The pressure at which Nb3Sn (Pm-3n) reaches a desired density

We look for the pressure that brings the density of Nb3Sn (Pm-3n) to 9.35 g/cm³, within 0.03 g/cm³, using PET-MAD-S 1.6 calculations in UPET. Each candidate setting must come from this list: 0, 3, 6 and 9 GPa.

The search opens at 0 GPa with a result of 8.79 g/cm³. The value so far is too low. Since pressure raises the density, the next run moves to 6 GPa, which gives 9.16 g/cm³. Fitting a straight line to the last two runs, we expect the target at about 9.1 GPa. The run at 9 GPa, the nearest setting, returns 9.34 g/cm³. That meets the target of 9.35 g/cm³ within the tolerance, so no further runs are needed.